The aim was to find the biaxial strain in the (001) plane at which the volume per atom of LaAlO3 (cubic perovskite) reached 10.729 Å³, within 0.020 Å³. Calculations with PET-MAD-S 1.6 in UPET were used. Runs were possible only at -2.25, -1.5, -0.75 and 0 %.

The first run, at 0 %, gave 10.771 Å³. It is known that stretching a crystal usually gives it more volume. Because the current value was too high, −0.75 % was chosen next. It gave 10.667 Å³. Results for the neighbouring settings −0.75 % and 0 % fell on either side of 10.729 Å³, both outside the tolerance, so no setting was found. Interpolating linearly gave about −0.30 %. The closest run was 0 %, with 10.771 Å³.